There are 8 crystals that contain selenium to choose from. We want one with a cohesive energy of 6.4 eV/atom, give or take 0.1 eV/atom. We calculate one candidate at a time with LDA in the unnamed plane-wave code. The mean atomic mass of each candidate is already known. It is listed below.

| candidate | mean atomic mass (u) |
|---|---|
| ZnSe (F-43m) | 72.18 |
| CdSe (Fm-3m) | 95.69 |
| WSe2 (P-6m2) | 113.93 |
| SeS (Fm-3m) | 55.52 |
| TaSe2 (P-3m1) | 112.96 |
| WSeS (P-3m1) | 98.29 |
| MoSeS (P-3m1) | 68.99 |
| TiSeS (P3m1) | 52.97 |

I used a trend from earlier results for crystals that contain selenium. In these, a higher mean atomic mass mostly comes with a higher cohesive energy. The first candidate is ZnSe. Its cohesive energy comes out as 3.4 eV/atom. This is too low. So we pick a crystal with a higher mean atomic mass: WSe2, with 113.93 u. It gives 6.3 eV/atom. The value is close enough to 6.4 eV/atom. This crystal is the answer.